**Finding the biaxial strain in the (100) plane that gives BaSrTi2O6 (P4/mmm) a chosen volume per atom**

At what biaxial strain in the (100) plane does the volume per atom of BaSrTi2O6 (P4/mmm) reach 12.572 Å³, to within 0.020 Å³? We answer this with calculations using PET-OMat-S in UPET. Only the settings -0.75, 0, +0.75 and +1.5 % are open to calculation, and no values in between can be tried.

The search opens with a run at 0 %, which gives 12.688 Å³. So far the value is too high. Physics gives a clear hint here: stretching a crystal usually gives it more volume. Following that hint, we move to -0.75 % and obtain 12.566 Å³. This result lies within the tolerance, which completes the search.